Calculations with PBE in VASP 6.6.1 are used to find the biaxial strain in the (100) plane that brings the density of BaSrZrNbO6 (P4mm) to 5.663 g/cm³ within 0.020 g/cm³. Only the following settings can be evaluated: -2.4, -1.2, 0, +1.2 and +2.4 %.

A first calculation at 0 % yields 5.863 g/cm³. With the result too high, the next setting is chosen on the side indicated by physics: stretching a crystal usually lowers its density. The run at +1.2 % returns 5.762 g/cm³. A straight line through the last two runs reaches the target at about +2.4 %. The nearest available setting is +2.4 %, which gives 5.660 g/cm³. The result agrees with the target of 5.663 g/cm³ within the tolerance, so no further runs are needed.

The table below lists each run described above, in the order performed.

```
strain (%)  density (g/cm³)
0                     5.863
1.2                   5.762
2.4                   5.660
```